To locate the biaxial strain in the (001) plane at which Ba2SnO4 (I4/mmm) attains a minimum direct gap of 3.20 eV within 0.01 eV, we performed PBEsol calculations in the unnamed code at several settings. The setup permits computations at -1.6, -0.8, 0, +0.8 and +1.6 %, and no further settings are included in the series.

The search opens with a run at 0 %, which gives 3.16 eV. Because the value is too low and the direction of the change is not yet known, a second calculation is carried out at +1.6 %, giving 3.06 eV.

The linear estimate from the last two runs places the target at roughly -0.64 %, so the next run is made at -0.8 %, the nearest setting available. It gives 3.21 eV. With this value inside the tolerance, the search is complete after three runs.